## Search over strain along [11-20] under uniaxial stress for a target mean nearest-neighbour distance of TiTaW2 (P-3m1)

For TiTaW2 (P-3m1), the strain along [11-20] under uniaxial stress is varied until the mean nearest-neighbour distance comes to 2.740 Å within 0.001 Å. Method: EAM, program: LAMMPS. Calculations can be carried out at -1, 0, +1 and +2 % and at no other settings.

Starting at 0 %, a value of 2.751 Å is found.

Too high, but one run does not show which way to go. At +2 %, 2.740 Å is obtained. The value is within the tolerance, and the search was stopped here, after two runs.